Finding the pressure at which ZnSiN2 (P3m1) reaches a given change in volume per atom

Calculations with AM05 in SIESTA 5.4.2 are used to find the pressure that brings the change in volume per atom of ZnSiN2 (P3m1) to -2.37 %, within 0.10 %. Calculations are available only at the following settings: 1.5, 3, 4.5 and 6 GPa.

At 1.5 GPa, the first run yields -0.81 %. A value that is too high at an extreme setting leaves one direction open. The search moves to 4.5 GPa, which gives -2.33 %. The value falls inside the tolerance around the target, -2.37 %, and the search ends.